For Rh (fcc), the biaxial strain in the (110) plane is varied until the density comes to 12.588 g/cm³ within 0.030 g/cm³, with each run calculated by HISS in the unnamed code. At present, the calculations can be carried out at -2, -1, 0, +1 and +2 % only.

Starting at 0 %, the calculation gives 12.767 g/cm³. The value so far is too high. Because stretching a crystal usually lowers its density, the next run uses +2 %, which gives 12.412 g/cm³. Following a linear estimate from the last two results, the target lies near +1.0 %, so the next run is at +1 %. It gives 12.593 g/cm³. Here the result falls within the tolerance around the target 12.588 g/cm³, and the search ends.